The target is an elastic constant C44 of 31.0 GPa, within 2.0 GPa. There are 13 crystals of four elements to choose from. Each is calculated in turn with MACE-MPA-0 in MACE.

For each candidate, earlier calculations provide the volume per atom. These values are given in the table.

```
candidate     structure  volume per atom (Å³)
Hf2Ge3SnO9         P3m1                 14.42
CsLaTa2O6         Fm-3m                 13.79
Zn3Cd2Se4S          R3m                 25.48
CaNbAsO6           P312                 13.00
BaCaNb2O6         Fm-3m                 13.73
In3Cu2Au4Pd3       P3m1                 20.15
LaTiSO2          P4/mmm                 15.14
SmCuBiO4           I4mm                 13.98
Cs4TiSnI12         R-3m                 47.53
VCo2MoP4          P-6m2                 12.61
Co2Cu3AuSn6        P312                 19.23
Sc2Al3InN6         P3m1                 12.73
EuSnSO2          P4/mmm                 17.21
```

Earlier results for crystals of four elements show a trend. Those with a larger volume per atom mostly have a lower elastic constant C44. We use this to guide the choice.

First, BaCaNb2O6 is calculated. The result is 47.4 GPa.

Since the value is too high, we move to a larger volume per atom. The candidate is EuSnSO2 (17.21 Å³), which gives 30.9 GPa.

This crystal is the one we looked for. The search ends here.